## Dependence of the lattice parameter a of Co (hcp) on share of Co replaced by Pd

At which share of Co replaced by Pd does Co (hcp) attain a lattice parameter a of 2.475 Å, to within 0.010 Å? This was determined from r2SCAN calculations performed with VASP 6.6.1. Calculations are available only at the following settings: 0, 37.5, 50, 75 and 100 %.

At 75 %, the calculation gives 2.711 Å.

The result is too high. Because one run does not reveal the trend, a further calculation at 100 % was carried out, giving 2.742 Å.

The previous change moved the value away from the target. A run on the opposite side, at 37.5 %, yields 2.627 Å.

The last step went in the right direction but not far enough, so the next run was made further on, at 0 %. It gives 2.472 Å.

This lies within the tolerance of the target value, and the search therefore stops here.

The exact target of 2.475 Å corresponds, by interpolation between the runs, to about 0.7 %.

The table below summarizes all runs described above, in chronological order.

\begin{tabular}{lr}
\hline
share replaced (\%) & a (Å) \\
\hline
75 & 2.711 \\
100 & 2.742 \\
37.5 & 2.627 \\
0 & 2.472 \\
\hline
\end{tabular}